The aim is to find, among 9 crystals that contain indium, one with an elastic constant C13 of 89.1 GPa to within 3.0 GPa. I compute the elastic constant C13 for one candidate at a time using MACE-MPA-0 in MACE. The mean nearest-neighbour distance of each candidate is known from earlier calculations and is listed in the table below.

| candidate | mean nearest-neighbour distance (Å) |
|---|---|
| In2NiCu2Au (P3m1) | 2.68 |
| AlInO3 (R-3) | 1.95 |
| In3BiO6 (R3) | 2.19 |
| V2InN (P6_3/mmc) | 2.22 |
| In4SbP3 (I-42m) | 2.62 |
| In2CuBiSe2 (I-4m2) | 2.63 |
| ScAlIn2O6 (P-6m2) | 2.02 |
| YInSeO (R3m) | 2.57 |
| LiInS2 (P3m1) | 2.43 |

In earlier results for crystals that contain indium, candidates with a larger mean nearest-neighbour distance mostly showed a lower elastic constant C13. I choose the next candidate accordingly.

LiInS2 is calculated first and gives 16.0 GPa.

Since the value is too low, the next candidate should have a smaller mean nearest-neighbour distance. I take AlInO3 (1.95 Å), which yields 108.2 GPa.

A straight line through the last two results puts the target at a mean nearest-neighbour distance of about 2.05 Å. Of the remaining candidates, ScAlIn2O6 (2.02 Å) comes closest and gives 99.8 GPa.

Following a straight line through the last two results, the target should lie near a mean nearest-neighbour distance of 2.11 Å. The closest remaining candidate, In3BiO6 at 2.19 Å, gives 91.0 GPa.

The value agrees with 89.1 GPa within the tolerance, so this crystal is the answer to the search.